To find the pressure giving Ga2O3 (R-3c) a minimum direct gap of 4.57 eV (tolerance 0.02 eV), a series of HSE06@PBE calculations was carried out in GPAW. The geometries come from an earlier relaxation with PBE. The settings open to calculation are limited to 0, 1.5, 3 and 6 GPa.

The first run, at 0 GPa, gives 4.22 eV.

With the first result too low at an end of the range, only one side of the settings was left to try. Setting 3 GPa came next and yielded 4.40 eV.

A linear estimate from the last two runs puts the target at roughly 5.8 GPa. The closest setting available is 6 GPa, and it gives 4.57 eV.

This lies within the tolerance, so the search ends here.

The table below gives every run, in chronological order.

```
pressure (GPa),minimum direct gap (eV)
0,4.22
3,4.40
6,4.57
```